The task here is to pick out, from 9 crystals that contain oxygen, one with a band gap of 0.67 eV to within 0.10 eV. The band gap is calculated one crystal after another, using PBE in GPAW 26.7.0. All structures come from an earlier relaxation with PBEsol.

Each candidate's mean atomic mass is already available. The list:

| candidate | mean atomic mass (u) |
|---|---|
| ScAl2InO6 (R3) | 31.0 |
| LaMg2TaO6 (C2/m) | 46.4 |
| ZnTeO4 (F-43m) | 42.8 |
| Li2TiO3 (C2/c) | 18.3 |
| Ce2InO2 (I4/mmm) | 85.4 |
| SrTi2PbO6 (Imm2) | 48.7 |
| Hf2NbFeO8 (Cmm2) | 52.8 |
| Sr2ZrSnO6 (P4/m) | 48.1 |
| Sr2HfTaO6 (P4/mmm) | 63.1 |

Guide for the choice: in earlier results for crystals that contain oxygen, those with a higher mean atomic mass mostly have a smaller band gap.

I started with ZnTeO4, which gives a band gap of 1.73 eV.

The result is above the target, so the next candidate should have a higher mean atomic mass. Hf2NbFeO8 has 52.8 u and comes out at 0.65 eV.

So this crystal is the one, and no further candidates need checking.